The task is to pick from 15 crystals that contain silver the one whose formation energy comes within 0.050 eV/atom of -0.582 eV/atom. Calculations with r2SCAN in the unnamed plane-wave code are run for one candidate at a time. Earlier calculations give the mean nearest-neighbour distance of each candidate, as listed in the table below.

| candidate | mean nearest-neighbour distance (Å) |
|---|---|
| Tl2CuAgTe4 (I-4) | 2.68 |
| MgZnGaAgS4 (I-4) | 2.34 |
| Ag5PS4 (Cmc2_1) | 2.36 |
| Al4Ag3 (Amm2) | 2.69 |
| CoNi3Ag4 (R3m) | 2.62 |
| CoAg2GeSe4 (Pmn2_1) | 2.44 |
| ZnAgPt2 (Pmmm) | 2.71 |
| CuAgSn (R-3m) | 2.60 |
| LiAg7 (Fm-3m) | 2.89 |
| SrGa2Ag3 (P6/mmm) | 2.83 |
| Zn2GaAgS4 (I-42m) | 2.33 |
| InCuAg2 (P-6m2) | 2.76 |
| MgAg2SiSe4 (I-42m) | 2.42 |
| Ag3PO4 (R3c) | 1.81 |
| CuAg3 (I4/mmm) | 2.82 |

Earlier results for crystals that contain silver show that those with a larger mean nearest-neighbour distance mostly have a higher formation energy, and we use this to guide the choice among the candidates.

We start with SrGa2Ag3, for which the calculation gives -0.235 eV/atom. This is too high, so we turn to a crystal with a smaller mean nearest-neighbour distance: CoNi3Ag4, whose mean nearest-neighbour distance is 2.62 Å. It gives 0.301 eV/atom. This time the rule of thumb fails: CoNi3Ag4 lies further from the target than before, so the mean nearest-neighbour distance cannot be all that counts. The search continues. Since the result is too high, we choose Ag3PO4, whose mean nearest-neighbour distance of 1.81 Å is smaller. The calculation gives -1.225 eV/atom. This is too low, so we turn to a crystal with a larger mean nearest-neighbour distance: Zn2GaAgS4, whose mean nearest-neighbour distance is 2.33 Å. It gives -0.816 eV/atom. A straight line through the last two results puts the target at a mean nearest-neighbour distance of about 2.63 Å. Of the candidates left, CuAgSn comes nearest with 2.60 Å, and it gives 0.106 eV/atom. From a linear estimate through the last two results, the target should lie at a mean nearest-neighbour distance near 2.40 Å. Of the candidates still open, MgAg2SiSe4 at 2.42 Å is nearest. It gives -0.602 eV/atom. We have therefore found the crystal we were looking for, after six runs in total.